To find the biaxial strain in the (10-10) plane for which the band gap of ZnCO3 (R-3c) is 5.66 eV (within 0.02 eV), I ran a series of HSE06@PBE calculations in GPAW 26.7.0. The crystal structures had been relaxed with PBE before these calculations. Only -3, -1.5, 0, +1.5 and +3 % can be used as settings.

Starting at -1.5 %, I obtain 5.74 eV. This is above the target, and a single run does not show which way to go, so I made a second run at +1.5 %. It gives 5.51 eV. Drawing a straight line through the two most recent results puts the target at roughly -0.5 %. The nearest setting I can use is 0 %. It gives 5.67 eV. This falls within the tolerance, which ends the search after three runs.